Using VASP 6.6.1 with PBE, we change the biaxial strain in the (010) plane for Zr2HfSnO8 (Amm2) until its density lies within 0.008 g/cm³ of 7.194 g/cm³. Only -1, -0.5, 0, +0.5 and +1 % are available as settings for the runs.

We start at 0 % and obtain 7.238 g/cm³. The current result is too high. Because stretching a crystal usually lowers its density, the step goes to +0.5 %. It gives 7.199 g/cm³. That meets the target 7.194 g/cm³ within the tolerance. Search complete after two runs.